MACE-MPA-0 calculations in MACE 0.3.16 locate the pressure that gives Cd5SeS4 (R3m) a lattice parameter c of 51.3713 Å, within 0.0800 Å. We can run calculations only at 0, 2, 4 and 6 GPa.

A first calculation at 0 GPa returns 52.0418 Å. The current result is too high, and pressure usually shortens the lattice parameters. The search therefore tries 2 GPa next and obtains 51.4084 Å. This lies within the tolerance around the target of 51.3713 Å, so the search stops after two runs.